We want the ionisation energy of AlGa2As3 (Imm2) to come to 5.791 eV, give or take 0.020 eV, and we look for the thickness of a film with (100) faces that does this. Each run is an HSE06@PBE calculation in GPAW 26.7.0. Keep in mind that the structures were not relaxed with the same method: the relaxation was done with r2SCAN. Keep in mind that runs are possible only at 4, 6, 8 and 10 Å.

We start at 10 Å and obtain 5.447 eV. The first run used a setting at one end of the range, and its value came out too low. That leaves only settings on one side, so the next run uses 8 Å, which gives 5.486 eV. We keep going the same way, to 4 Å, and obtain 5.802 eV. With this, we are within the tolerance of the target, and no further runs are needed.